Aim: find the thickness of a film with (100) faces at which PbO2 (rutile) has a mean nearest-neighbour distance of 2.1291 Å (tolerance 0.0010 Å). Method: r2SCAN, run in VASP. The available settings are 5, 7.5, 10 and 12.5 Å. No runs are possible between or beyond them.

Run 1, at 7.5 Å, gives 2.1374 Å.

Too high so far, and one run does not show which way to move. Second run at 5 Å: 2.1286 Å.

Inside the tolerance, so search finished. Total: two runs.